We want the uniaxial stress of Al3AsP2 (P3m1) to be -1.41 GPa, within 0.10 GPa. The question is which strain along [0001] under uniaxial stress gives this. Calculations with PBEsol in VASP answer it. The runs can be done at -1, -0.5, +0.5 and +1 %. No other settings are possible.

Start with +0.5 %. The calculation returns 0.73 GPa. The value so far is too high. We know that more stretching needs more tensile stress. So the next setting is -0.5 %, on the side this points to. It gives -0.73 GPa. A straight line through the last two runs reaches the target at about -0.97 %. The nearest setting available is -1 %. It gives -1.46 GPa. This value is close enough to the target of -1.41 GPa. The search stops here.